## Finding the biaxial strain in the (001) plane that gives Fe2Co (Fmmm) a chosen density

The task here is to find the biaxial strain in the (001) plane at which the density of Fe2Co (Fmmm) comes to 8.394 g/cm³, within 0.020 g/cm³. We answer it by calculation with MACE-MPA-0 in MACE. For this question the available settings are -3, -2, -1 and 0 %, and the answer must be drawn from among them.

Starting at 0 %, we find 8.072 g/cm³. The value so far is too low. Since stretching a crystal usually lowers its density, the next setting lies on the side that corrects this, and it is -1 %. It gives 8.173 g/cm³.

Drawing a straight line through the last two results, we expect the target at about -3.2 %. The closest setting we can use is -3 %. It gives 8.388 g/cm³. With this result inside the tolerance, the search is complete. It took three runs.